**Biaxial strain in the (001) plane required for a target in-plane stress in Cr2CuS4 (I4_1/amd)**

This memo describes a search for the biaxial strain in the (001) plane at which Cr2CuS4 (I4_1/amd) has an in-plane stress of -2.5 GPa, within 0.3 GPa. Each run is a calculation with SevenNet-0 in SevenNet. The available settings are limited to -2, -1, +1 and +2 %, and no runs are possible between or beyond them.

The search begins at -1 %. The result is -1.3 GPa. With the result too high, the choice of the next setting follows from the fact that more stretching needs more tensile stress. Running -2 % gives -2.7 GPa.

This meets the tolerance, and no further runs are needed. Interpolation between the runs puts the exact value of -2.5 GPa at about -1.86 %.